The minimum direct gap of S (R-3) as a function of pressure

For S (R-3), which pressure brings the minimum direct gap to 3.77 eV, give or take 0.02 eV? We find out by running HISS in the unnamed plane-wave code. Before these calculations, the crystal structures were relaxed with a different method, HSE06+D3. Keep in mind that the runs are limited to 0, 0.5, 1 and 2 GPa.

The first run, at 0 GPa, gives 3.98 eV. We started at the edge of the range and landed too high. From here the search can only go one way, so we try 1 GPa. This gives 3.76 eV. This is within the tolerance, and no further runs are needed.